We sought to identify which of 14 crystals of 5 elements has a band gap of 5.412 eV, to within 0.200 eV, by calculating the band gap of one candidate at a time with HSE06@PBE in GPAW. The geometries were taken from earlier relaxations performed with PBEsol. The mean atomic mass, which is already known for every candidate, is listed below.

```
candidate	mean atomic mass (u)
MgZnSiGeO6 (R3)	28.6
CsRbSnI3Br3 (C2)	106.4
HfSi2Ge2Sn3O16 (Pmm2)	41.3
RbKAlAgF6 (F-43m)	37.3
LaYTaNbO8 (C2)	52.5
RbZnH2I3O (Cc)	68.7
K4AgAuSbAs (Cm)	82.2
Hf3Si2Ge2SnO16 (P1)	46.3
LiBe2BO3F2 (R32)	13.5
HfSi2Ge3Sn2O16 (Pmm2)	39.4
TaInBiSbO8 (Cm)	62.9
Zn2Pb2Te2SeS (P3m1)	113.9
CsRbAgSbCl6 (F-43m)	66.1
Ag5PS4ICl (Pm)	71.7
```

For crystals of 5 elements, previous calculations indicate that those with a higher mean atomic mass mostly have a smaller band gap, and the next candidate was chosen on this basis.

The search started with LiBe2BO3F2, yielding 8.075 eV.

Since the value was too high, Hf3Si2Ge2SnO16 was calculated next, its mean atomic mass of 46.3 u being higher. The result was 5.454 eV.

As the value lies within the tolerance, this is the crystal sought, found after two runs.